# Screening crystals of three elements for a target minimum direct gap

The task is to find, among 12 crystals of three elements, one with a minimum direct gap of 6.270 eV to within 0.200 eV. I run TASK in GPAW for one candidate after another. For the structures, I used the result of a relaxation with HSE06 done before these runs.

For every candidate, the mean atomic mass is known in advance and given below.

```json
[
  {"candidate": "CuInS2 (I-42d)", "mean atomic mass (u)": 61},
  {"candidate": "SnPb5Se6 (C2/m)", "mean atomic mass (u)": 136},
  {"candidate": "ZnGeP2 (I-42d)", "mean atomic mass (u)": 50},
  {"candidate": "ZrSiO4 (I4_1/amd)", "mean atomic mass (u)": 31},
  {"candidate": "SnPb5Te6 (C2/m)", "mean atomic mass (u)": 160},
  {"candidate": "CdTiO3 (I4/mcm)", "mean atomic mass (u)": 42},
  {"candidate": "Sc2InN3 (C2/c)", "mean atomic mass (u)": 41},
  {"candidate": "MgSnO3 (cubic perovskite)", "mean atomic mass (u)": 38},
  {"candidate": "ScInS2 (R3m)", "mean atomic mass (u)": 56},
  {"candidate": "ZrSiSe4 (I4_1/amd)", "mean atomic mass (u)": 73},
  {"candidate": "BaCu2O2 (I4_1/amd)", "mean atomic mass (u)": 59},
  {"candidate": "ScInO3 (Pmn2_1)", "mean atomic mass (u)": 42}
]
```

For crystals of three elements, earlier results link a higher mean atomic mass to a lower value of minimum direct gap in most cases. I pick candidates with this in mind.

My first run is for CuInS2, and the result is 0.919 eV. Too low, so I move to a lower mean atomic mass and pick ZrSiO4 (31 u). The result is 6.177 eV. This is the crystal I was looking for, so the search ends here.